Selecting from films with (100) faces by ionisation energy

The aim is to find, among 10 films with (100) faces, a crystal whose ionisation energy is 5.80 eV within 0.09 eV. Each candidate is calculated in turn with PBEsol in VASP 6.6.1. The crystal structures were relaxed beforehand with LDA.

Each candidate's band gap is known from earlier calculations and appears in the following table.

| candidate | crystal structure | film | band gap (eV) |
|---|---|---|---|
| ScIn3Te4(100) | I-42m | 12.4 Å | 0.4 |
| ZrSi3O8(100) | Cmmm | 8.9 Å | 2.0 |
| Si3Ge(100) | C2/m | 18.9 Å, H-capped | 0.6 |
| Zr2Hf3O10(100) | – | 9 Å, Zr at the surface | 3.0 |
| HfO2(100) | – | 9 Å, Hf at the surface | 3.3 |
| SiGeO4(100) | Pmn2_1 | 5.5 Å | 3.0 |
| GeTe(100) | – | 12 Å, Ge at the surface | 0.4 |
| Ga2InAs3(100) | Imm2 | 8.1 Å | 0.9 |
| Hf3Sn2O10(100) | – | 9 Å, Sn at the surface | 0.5 |
| In3As2P(100) | C2 | 18.9 Å | 0.6 |

Earlier results for films with (100) faces link band gap and ionisation energy: where the band gap is larger, the ionisation energy is mostly higher. This rule guides the search.

1. The first calculation, for SiGeO4(100), gives 8.02 eV.
2. Too high, so the search moves to a smaller band gap. Si3Ge(100), at 0.6 eV, gives 4.56 eV.
3. Since the value is too low, ZrSi3O8(100) follows, with its larger band gap of 2.0 eV. The result is 6.74 eV.
4. The result is too high. Next is Ga2InAs3(100), whose band gap is smaller at 0.9 eV, and it gives 4.93 eV.

Going by the results so far and the rule that guided the search, the wanted crystal should have a band gap between 0.9 eV and 2.0 eV. None of the untried candidates lies in that range, so the search ends here. The closest result came from Ga2InAs3(100), with 4.93 eV.